The task is to pick, from 15 crystals of three elements, one with a density of 11.2 g/cm³, allowing 0.2 g/cm³ either way. The density of each candidate is calculated with PET-MAD-S 1.6 in UPET 0.3.1, one at a time.

Here are the candidates with their mean atomic mass, which is known in advance.

<table>
<tr><th>candidate</th><th>mean atomic mass (u)</th></tr>
<tr><td>Ti4PdSi (P-6m2)</td><td>54</td></tr>
<tr><td>Sc2ZnSe4 (spinel)</td><td>67</td></tr>
<tr><td>NaMgGa8 (C2/m)</td><td>61</td></tr>
<tr><td>TaInO4 (Cmmm)</td><td>60</td></tr>
<tr><td>In4As3P (P-4m2)</td><td>89</td></tr>
<tr><td>HfTaSi2 (P2_1/m)</td><td>104</td></tr>
<tr><td>GeSnO4 (I4_1/a)</td><td>43</td></tr>
<tr><td>IrSiGe (P6_3/mmc)</td><td>98</td></tr>
<tr><td>Ga2B3N5 (Cm)</td><td>24</td></tr>
<tr><td>WMoB4 (P-6m2)</td><td>54</td></tr>
<tr><td>TaNb4N5 (Amm2)</td><td>62</td></tr>
<tr><td>Al3Cu4Ag3 (P3m1)</td><td>66</td></tr>
<tr><td>BaPbF6 (R-3m)</td><td>57</td></tr>
<tr><td>MoTeO6 (P4/mmm)</td><td>40</td></tr>
<tr><td>Mn3Pt2Mo3 (P-6m2)</td><td>105</td></tr>
</table>

Among crystals of three elements, earlier results show that the density is mostly higher when the mean atomic mass is higher. This guided which candidate we tried.

1. We begin the search with MoTeO6 and obtain a density of 4.9 g/cm³.
2. This is too low, so we next take a crystal with a higher mean atomic mass: IrSiGe, whose mean atomic mass is 98 u. It gives 11.1 g/cm³.

This crystal is therefore the one we set out to find, with 11.2 g/cm³ as the target, and no further candidates needed checking.